Which pressure brings the volume per atom of Li2CuCl3 (P-3m1) to 13.831 Å³, within 0.100 Å³? The answer is sought with PET-OMAD-S+D3(BJ) in UPET. Calculations are available only at the following settings: 0, 3, 6 and 9 GPa.

We start at 0 GPa and obtain 15.283 Å³. So far the result is too high. It is known that pressure lowers the volume per atom. The search therefore continues with 6 GPa and obtains 13.865 Å³. Here the result meets the tolerance, and the search ends.